Screening crystals of space group I4/mmm for a target Fermi velocity

We look for a crystal with a Fermi velocity of 6.3 ×10⁵ m/s, within 0.4 ×10⁵ m/s, among 10 crystals of space group I4/mmm. Each candidate is calculated separately with rev-vdW-DF2, using VASP 6.6.1. Previous calculations supply the volume per atom of all candidates, as shown in the table below.

```
candidate  volume per atom (Å³)
Pt2Si                      15.6
CaSi2                      23.0
HfH2                        8.6
I                          37.9
AuF                        15.9
Cl                         22.5
TaNiGe2                    14.9
AgF                        15.6
TaAl2Ni                    14.7
CuF                        11.9
```

Among crystals of space group I4/mmm, a larger volume per atom has mostly gone together with a higher Fermi velocity in earlier results, and the search uses this as a guide.

Starting with AgF, we obtain 2.3 ×10⁵ m/s. Since the last result is too low, CaSi2 is chosen next for its larger volume per atom of 23.0 Å³. The calculation gives 6.5 ×10⁵ m/s. This is the crystal the search was looking for, so no further candidates need to be checked.